This entry records the search for the pressure at which the c-axis lattice thermal conductivity at 300 K of ScInN2 (R-3m) reaches 13.9 W/(m K), within 0.3 W/(m K). Each run is a PET-MAD-S 1.6 calculation performed in UPET. Calculations are available only at the following settings: 0, 2, 4 and 8 GPa.

At 0 GPa, the initial calculation yields 12.8 W/(m K).

At the extreme setting used first, the value was too low. This leaves only the settings on one side to be tried. The run at 2 GPa gives 14.0 W/(m K).

This is close enough to the target of 13.9 W/(m K) to satisfy the tolerance. The search therefore ends, having required two runs.

If the runs are interpolated, a value of precisely 13.9 W/(m K) corresponds to a setting of approximately 1.83 GPa.